A search among crystals of three elements for a given density of states near the Fermi level

The search looks among 9 crystals of three elements for one with a density of states near the Fermi level of 0.55 states/eV per atom ± 0.03 states/eV per atom. Candidates are calculated one by one with optB88-vdW in VASP. Crystal structures were taken from earlier rev-vdW-DF2 relaxations.

The mean atomic mass of each candidate is already known and listed below.

| candidate | mean atomic mass (u) |
|---|---|
| TaWTe4 (P-6m2) | 145.86 |
| Ge2SeS3 (P3m1) | 53.40 |
| GaCCl (P-3m1) | 39.06 |
| WBiBr (P-6m2) | 157.57 |
| PdPtS4 (P2/m) | 71.62 |
| WPBr (P-6m2) | 98.24 |
| WSbBr (P-6m2) | 128.50 |
| HfTiTe4 (P-3m1) | 122.79 |
| ZrTiTe4 (P-3m1) | 108.25 |

For crystals of three elements, earlier results indicate that the density of states near the Fermi level is mostly higher where the mean atomic mass is higher. The choice of candidates follows this trend.

The search begins with WBiBr, which gives 0.85 states/eV per atom. Since the value is above the target, the next candidate has a lower mean atomic mass: ZrTiTe4 at 108.25 u, giving 0.41 states/eV per atom. Joining the last two results by a straight line gives a mean atomic mass of roughly 123.94 u. Among those left, HfTiTe4 is nearest at 122.79 u. It yields 0.39 states/eV per atom. Contrary to the rule of thumb, HfTiTe4 lies further from the target than the previous candidate. The mean atomic mass evidently does not decide the outcome alone, and the search goes on. To bring the value up, TaWTe4 is chosen for its higher mean atomic mass of 145.86 u. It yields 0.53 states/eV per atom. With this result the crystal in question is found, after four runs.